### Progress on finding the biaxial strain in the (100) plane that gives Si4SnC5 (I-4m2) the wanted density

For Si4SnC5 (I-4m2) we set out to find the biaxial strain in the (100) plane at which its density reaches 4.26 g/cm³, within 0.02 g/cm³, by calculation with PET-OMAD-S in UPET 0.3.1. Our runs are restricted to -3, -1.5, 0, +1.5 and +3 %, which means any answer must come from among these points.

Our starting point was +1.5 %, where the calculation gave 4.16 g/cm³. Since stretching a crystal usually lowers its density, and the value found so far was too low, the search shifted to -1.5 %, where the result was 4.37 g/cm³. From a linear estimate based on the last two runs we expected the target at about +0.1 %, so we ran at 0 %, the closest setting available, and obtained 4.27 g/cm³. Since this is within the tolerance, the search was complete.

The following table gathers the runs covered so far and keeps them in the order in which they were done.

\begin{tabular}{lr}
\hline
strain (\%) & density (g/cm³) \\
\hline
1.5 & 4.16 \\
-1.5 & 4.37 \\
0 & 4.27 \\
\hline
\end{tabular}